Matching a wanted elastic constant C11 among crystals that contain bismuth

We have 12 crystals that contain bismuth and want one with an elastic constant C11 of 86.11 GPa, give or take 0.60 GPa. Each candidate gets its own PET-OMAD-S+D3(BJ) calculation in UPET.

The following table collects the formation energy of each candidate, as known from earlier calculations.

| candidate | formation energy (eV/atom) |
|---|---|
| Bi2TeSe (P3m1) | −0.2534 |
| BiPS4 (I-4) | −0.3512 |
| BiSb3S6 (R3m) | −0.4012 |
| Bi2TeSeS (R3m) | −0.3276 |
| BiSb3Te2Se4 (R3m) | −0.2495 |
| In4GeBi2Te (I-42m) | 0.0625 |
| BiSb3Se6 (R3m) | −0.2833 |
| BiSbTe2S (R3m) | −0.2788 |
| BiSbSe3 (R3m) | −0.3167 |
| ScBi2SbS6 (R3m) | −0.8384 |
| In5BiSb4 (R3m) | 0.0383 |
| BiSbTeSe2 (R3m) | −0.2379 |

In earlier results for crystals that contain bismuth, candidates whose formation energy is higher mostly have an elastic constant C11 that is lower. This guides which one the search tries. For BiPS4, the first candidate, the calculation returns 83.20 GPa. That is too low, so we pick a crystal with a lower formation energy: BiSb3S6, with −0.4012 eV/atom. It gives 85.68 GPa. That matches the target of 86.11 GPa, and the search ends after two runs.